### Biaxial strain in the (0001) plane needed to reach a target mean nearest-neighbour distance in Ta3Nb5N8 (P3m1)

Using r2SCAN in VASP, we determine at which biaxial strain in the (0001) plane the mean nearest-neighbour distance of Ta3Nb5N8 (P3m1) comes to 2.2549 Å, within 0.0030 Å. Keep in mind that runs exist only for -3, -1.5, 0, +1.5 and +3 %, so the answer must be one of these settings.

We begin at 0 %, where the calculation gives 2.2267 Å. The value so far is too low. Since stretching a crystal usually moves its atoms apart, the next setting to try is +1.5 %, which gives 2.2414 Å. A linear estimate from the last two results puts the target near +2.9 %. We run the closest available setting, +3 %, and obtain 2.2567 Å. This meets the target within the tolerance, and the search stops after three runs.